The target is a lattice parameter c of 19.63 Å for LiAlS2 (R3m), within 0.05 Å, and the setting to find is the share of S replaced by Se. The runs used MACE-MPA-0 in MACE. We can only run the calculations at 0, 25, 75 and 100 %.

Run one, at 100 %: 20.69 Å.

With the first run at the limit of the range giving a value that was too high, every remaining setting lies on one side of it. Next in line was 25 %, which gave 19.91 Å.

Since the last step helped but not enough, the next setting is 0 %, which gives 19.65 Å.

That is close enough to 19.63 Å, so no further runs are needed.

All runs described above are listed below in the order they were made.

```
share replaced (%)	c (Å)
100	20.69
25	19.91
0	19.65
```